The question is which of 12 crystals that contain terbium has a formation energy of -0.45 eV/atom, within 0.10 eV/atom. The formation energy is calculated for one candidate at a time, with PBE+U in VASP.

We already have the volume per atom of each candidate from earlier calculations. The values are as follows.

| candidate | structure | volume per atom (Å³) |
|---|---|---|
| BaTb2Co2O7 | C2/m | 12.4 |
| Gd3Tb2Hg3 | P6_3/mcm | 29.0 |
| Gd4Tb5Mg5Au4 | P4/mmm | 26.6 |
| Gd2Tb3Pt3 | P6_3/mcm | 24.6 |
| Gd3Tb2Pt3 | P6_3/mcm | 24.9 |
| Tb3V2Bi3O14 | R-3m | 13.8 |
| Tb2AlFeO6 | P2_1/c | 11.1 |
| TbMn6AgO8 | R3 | 12.9 |
| Tb2MnZn2O7 | P-42_1m | 13.1 |
| Ca3TbMn4O12 | Pm | 11.0 |
| Tb2MnCrO6 | P2_1/c | 11.6 |
| Eu2TbOs | Pnma | 30.9 |

Earlier results for crystals that contain terbium help here. In them, volume per atom and formation energy mostly increase together. The choice of candidate follows from this. The first crystal tried is Tb3V2Bi3O14. The result is -2.46 eV/atom. Since the result is too low, the next candidate has a larger volume per atom. It is Gd3Tb2Hg3, whose volume per atom is 29.0 Å³. The calculation gives -0.34 eV/atom. A linear estimate from the last two results points to a volume per atom of about 28.2 Å³. The closest remaining candidate is Gd4Tb5Mg5Au4, with 26.6 Å³. Its result is -0.44 eV/atom. This is within the tolerance of the target. This crystal is the one we were looking for.